Determination of the strain along [11-20] under uniaxial stress that yields a prescribed mean nearest-neighbour distance in LaYO3 (P3m1)

A sequence of runs with PBEsol in VASP 6.6.1 is carried out to identify the strain along [11-20] under uniaxial stress at which the mean nearest-neighbour distance of LaYO3 (P3m1) equals 2.3035 Å within 0.0008 Å. The settings considered here are restricted to 0, +1, +2 and +3 %.

The search is begun at +3 %, where 2.2917 Å is found. The first calculation used the setting at one end of the range and gave a value below the target. The search was accordingly restricted to the remaining side, where +1 % yielded 2.3039 Å. With this value, the target of 2.3035 Å is met within the tolerance, so the search was ended after two runs. An exact value of 2.3035 Å would correspond, by interpolation between the runs, to roughly +1.07 %.